For VW2Si6 (Immm), the thickness of a film with (010) faces giving a density of states near the Fermi level of 1.101 states/eV per atom, with a tolerance of 0.030 states/eV per atom, was searched for. The calculations were carried out at the PBEsol level using CP2K 2026.2. For this search, computations are limited to the settings 3.9, 7.8, 11.7 and 15.6 Å.

Initially, 15.6 Å was used, and 0.536 states/eV per atom was obtained.

A value below the target was obtained in the first run, which used a setting at one end of the range. The search is therefore continued on the one remaining side, with 11.7 Å. The result is 0.602 states/eV per atom.

Although the change was in the right direction, it was insufficient. A run at 7.8 Å, further on, yielded 0.764 states/eV per atom.

The direction of the last step was correct, but a larger change was required. At 3.9 Å, 1.114 states/eV per atom was obtained.

The value of 1.114 states/eV per atom at 3.9 Å satisfies the target. The search was ended after four runs.